### Finding the biaxial strain in the (001) plane that gives ZrHfO4 (P-4m2) a chosen volume per atom

The goal is to find the biaxial strain in the (001) plane that gives ZrHfO4 (P-4m2) a volume per atom of 11.396 Å³, within 0.030 Å³. Calculations with WC in SIESTA are used for this. The calculations can only be done at -2, -1, 0, +1 and +2 %.

The first run, at 0 %, gives 11.024 Å³. So far the result is too low. Since stretching a crystal usually gives it more volume, the next setting should be +2 %. The run with +2 % gives 11.378 Å³. The result matches 11.396 Å³ within the tolerance. So the search stops after two runs.